**Tuning the volume per atom of Ga2SeS (R3m) by biaxial strain in the (0001) plane**

Here we look for the biaxial strain in the (0001) plane at which the volume per atom of Ga2SeS (R3m) equals 22.621 Å³, within 0.050 Å³, based on PET-OMat-S+D3(BJ) calculations in UPET. Runs are available only at the following settings: -1, 0, +1 and +2 %.

The search starts at +2 %, which gives 23.659 Å³. At this point the value is too high. We know that stretching a crystal usually gives it more volume. Following that, the next choice is 0 %, and the result is 23.000 Å³. The last two runs, joined by a straight line, give an estimate of about −1.2 %. The next run therefore goes to −1 %, the nearest available setting, giving 22.625 Å³. That is within the tolerance of the target, so the search ends after three runs in total.